This section seeks the biaxial strain in the (0001) plane that brings the band gap of GaS (P6_3/mmc) to 0.7 eV, within 0.1 eV. The calculations are done with LDA (VWN) in FLEUR MaX-R8.1. Prior to the calculations reported here, each structure was relaxed with PBE+D3(BJ). Within this work, runs are possible at -1.5, 0, +1.5 and +3 % and at no other settings.

A first run is made at +1.5 % and gives 1.1 eV. Since the value is too high and one run alone cannot show the direction, a second run follows at 0 %, giving 1.4 eV. The last two runs, joined by a straight line, place the target at about +3.5 %. At +3 %, the nearest setting to that, the result is 0.7 eV. Since this result is close enough to the target of 0.7 eV, the search ends.